Finding the biaxial strain in the (0001) plane that gives AlGa2InSb4 (R3m) the wanted mean nearest-neighbour distance

Question: at which biaxial strain in the (0001) plane does AlGa2InSb4 (R3m) reach a mean nearest-neighbour distance of 2.6763 Å, to within 0.0020 Å? The answer comes from r2SCAN calculations run in VASP 6.6.1. We only have calculations at -3, -1.5, 0, +1.5 and +3 %, so those are the settings to choose from.

At 0 %, the first result is 2.6803 Å. So far the result is too high. We know that stretching a crystal usually moves its atoms apart, so the search moves to -3 %. That run gives 2.6529 Å. Somewhere between -3 % and 0 % the target is reached. A run at -1.5 %, in that range, gives 2.6715 Å. Neither -1.5 % nor 0 % gives a result within the tolerance, although the target of 2.6763 Å lies between them and no setting sits in between. The best available is 0 %, which gives 2.6803 Å. Drawing a straight line between the two results, the target would be reached at roughly -0.7 %.